### Finding the strain along [110] under uniaxial stress that gives MgHg4S5 (I-4) a target volume per atom

At what strain along [110] under uniaxial stress does MgHg4S5 (I-4) reach a volume per atom of 25.12 Å³, within 0.01 Å³? I worked it out with PET-MAD-S 1.6+D3(BJ) calculations in UPET. For this I'm restricted to runs at -3, -1.5, 0, +1.5 and +3 %.

I started at 0 % and got 25.02 Å³.

The result so far is too low, and stretching a crystal usually gives it more volume. That points to +3 %, and the run there gave 25.12 Å³.

This is close enough to 25.12 Å³, so no further runs were needed.